We look for a crystal with a maximum zone-centre phonon frequency without LO shift of 267.3 cm⁻¹, give or take 10.0 cm⁻¹, among 13 crystals of space group P-3m1. The calculations use SevenNet-0 in SevenNet and are done for one candidate at a time.

Earlier calculations give the volume per atom of each candidate, listed in the table below.

| candidate | volume per atom (Å³) |
|---|---|
| K2CoNiO4 | 12.423 |
| La2TeS2 | 30.491 |
| Co2NiGe6 | 15.396 |
| Li2CoNiO4 | 8.786 |
| Ag3HBr2 | 20.131 |
| Cs2LiFeF6 | 18.328 |
| Nb2CrWN4 | 10.459 |
| NdAuPb | 28.391 |
| Sr2ZrTiS6 | 24.316 |
| Al2Cu9Ru | 12.544 |
| SrCd2P2 | 24.470 |
| Na2CoNiO4 | 10.543 |
| Pb3SeS2 | 28.084 |

For crystals of space group P-3m1, earlier results suggest that the maximum zone-centre phonon frequency without LO shift tends to be lower when the volume per atom is larger. We let this guide the search.

1. Starting with Co2NiGe6, we find a maximum zone-centre phonon frequency without LO shift of 233.0 cm⁻¹.
2. The value falls short, which points to a crystal with a smaller volume per atom. For Al2Cu9Ru (volume per atom 12.544 Å³) the calculation yields 269.1 cm⁻¹.

We have found the crystal we were looking for, which ends the search.